The question was at which biaxial strain in the (0001) plane the density of CdTe (wurtzite) would come to 5.408 g/cm³, with a tolerance of 0.010 g/cm³. Calculations with PBE in GPAW 26.7.0 were used to answer it. Only the settings 0, +1, +2 and +3 % were accessible to the calculations.

At 0 %, the first calculation gave 5.552 g/cm³. The value at that point was too high. Since stretching a crystal usually lowers its density, the next run used +1 %, which gave 5.481 g/cm³.

A straight line through the last two runs reached the target at about +2.0 %. The nearest available setting was +2 %, which gave 5.412 g/cm³. This was close enough to the target, and we stopped the search at that point.

Each run described above appears in the table that follows, in the order in which it was carried out.

| strain (%) | density (g/cm³) |
|---|---|
| 0 | 5.552 |
| 1 | 5.481 |
| 2 | 5.412 |